For AlGa2InSb4 (Pmm2) we set out to find the share of Sb replaced by Ge at which its lattice parameter a reaches 4.4199 Å, within 0.0080 Å, by calculation with r2SCAN in VASP. Only the settings 0, 6.25, 12.5 and 25 % were available for runs, and no values between them have been computed.

The search opened with a run at 12.5 %, which gave 4.3607 Å.

The result lay too low. To learn which way to move, we ran a second calculation at 25 %, giving 4.2508 Å.

Drawing a straight line through the two most recent results puts the target near 5.8 %. We therefore chose 6.25 %, which is as close as the settings allow, and found 4.3990 Å.

That step was in the right direction but fell short, and going on to 0 % gave 4.4184 Å.

The result matches the target of 4.4199 Å within the tolerance, and with four runs made the search was finished.